# Dependence of the lattice parameter a of TiMoN2 (P-6m2) on pressure

Calculations with PBE in VASP are used to find the pressure that gives TiMoN2 (P-6m2) a lattice parameter a of 2.841 Å, with a tolerance of 0.001 Å. Runs are available at 0, 3, 6 and 9 GPa and at no intermediate or further settings.

Starting at 0 GPa, the calculated value is 2.868 Å.
So far the result is too high. From physics, pressure usually shortens the lattice parameters. Accordingly, 6 GPa was run next, and it gave 2.850 Å.
A linear estimate from the last two results gives about 9.0 GPa. The closest setting that can be used is 9 GPa, and it gives 2.841 Å.
This meets the target within the tolerance. The search stops here, with three runs made in total.